### Data on films with (001) faces: selection by surface energy

Sought: a crystal among 9 films with (001) faces whose surface energy is 0.64 J/m², within 0.04 J/m². The surface energy is obtained with r2SCAN+D4 in the unnamed plane-wave code, for one candidate at a time.

For each candidate, the mean nearest-neighbour distance had already been calculated. These values are collected in the table below.

| candidate | crystal structure | film | mean nearest-neighbour distance (Å) |
|---|---|---|---|
| ZnSb2(001) | Pa-3 | 6.6 Å | 2.739 |
| Al2Ga2SiO8(001) | C2/m | 14.9 Å | 1.773 |
| SrSi2(001) | P4_332 | 8.1 Å | 2.594 |
| Al(001) | fcc | 4.0 Å | 2.812 |
| Sr2NF(001) | Fd-3m | 5.3 Å | 2.482 |
| In(001) | fcc | 9.2 Å | 3.307 |
| Th2CeO6(001) | Immm | 17.5 Å | 2.336 |
| Sr3SiO(001) | Pnma | 3.5 Å | 2.573 |
| LaSb(001) | rock salt | 16.4 Å | 3.237 |

The choice was guided by earlier results for films with (001) faces, in which the surface energy is mostly lower where the mean nearest-neighbour distance is larger.

The first candidate is In(001), and its surface energy comes out as 0.46 J/m². The last value lies below the target. Moving to a smaller mean nearest-neighbour distance, LaSb(001) (3.237 Å) is calculated, and 0.62 J/m² is obtained. The target 0.64 J/m² is thereby met, so this crystal was taken as the one looked for.